The question here is which of 13 crystals that contain boron has a formation energy of -1.1485 eV/atom, within 0.0700 eV/atom. We calculate the formation energy for one candidate at a time with PBE in VASP 6.6.1. The table below lists the mean nearest-neighbour distance for each candidate, as found in earlier calculations.

```
candidate	mean nearest-neighbour distance (Å)
AlBBiAs (P3m1)	2.28
Ga2B2SbN3 (Amm2)	1.67
Al4B4P7N (Cm)	2.01
ScAlGaBP4 (Pm)	2.21
Zr6Sn2B (P-62m)	2.80
BSbO4 (P3_121)	1.55
In4BAs2N3 (R3m)	2.14
MoB2 (P6/mmm)	1.97
CaLi4B2O6 (Pnnm)	1.64
NbVBC (R3m)	2.16
In2B2As3P (Fmm2)	2.23
ScAl4BN6 (P3m1)	1.84
AlB2PN2 (P3m1)	1.66
```

To choose among the candidates, we lean on earlier results for crystals that contain boron. In those, a larger mean nearest-neighbour distance mostly came with a higher formation energy.

Starting with MoB2, we get -0.2922 eV/atom. That is too high. The next candidate, CaLi4B2O6, has a smaller mean nearest-neighbour distance (1.64 Å) and gives -2.4793 eV/atom. A straight line through the last two results puts the target at a mean nearest-neighbour distance of about 1.84 Å. Of the candidates left, ScAl4BN6 comes nearest (1.84 Å), and it gives -1.1715 eV/atom. The result falls inside the tolerance, so this crystal is the one we were after.